## Finding the strain along [010] under uniaxial stress that gives AlCuSb4Te8 (C2/m) the wanted transverse strain

The aim here is to find the strain along [010] under uniaxial stress at which AlCuSb4Te8 (C2/m) has a transverse strain of -0.3 %, within 0.1 %. The calculations use LDA in SIESTA 5.4.2. The available runs cover -2, -1, +1 and +2 %, and nothing in between or beyond.

At +2 %, the first result is -0.7 %.

So far the result is too low. We know that a crystal that is stretched in one direction usually shrinks across it, so the search moves to +1 %. That run gives -0.3 %.

That counts as a match for the target, and the search ends here after two runs.